The aim of this search is to identify, among 10 crystals of space group Cm, one whose band gap equals 1.0 eV to within 0.2 eV. Each candidate was calculated individually with GPAW 26.7.0 at the HSE06@PBE level. The crystal structures had previously been relaxed with PBE. Known values of mean atomic mass for the candidates are collected in the table below.

```
candidate       mean atomic mass (u)
LuAl3O6                         35.2
MgBe3O4                         14.4
Ga2B2PN3                        29.3
Mg3Zn5O8                        33.0
CdSn3O4                         66.6
Si7Ge8Sn                        56.0
Zn3Al2GaTl3O12                  53.6
AlGa7As5P3                      61.4
ZnCdHgS3                        79.1
Ca2Mg4Bi3As                     87.9
```

For crystals of space group Cm, earlier calculations indicate that the band gap is mostly smaller where the mean atomic mass is higher. This relation informed the order in which candidates were examined.

For MgBe3O4, taken first, the result is 7.3 eV. Since the result is too high, a candidate with a higher mean atomic mass was selected, namely Ca2Mg4Bi3As (87.9 u), which gives 1.0 eV. This crystal meets the requirement, and no further candidates were examined.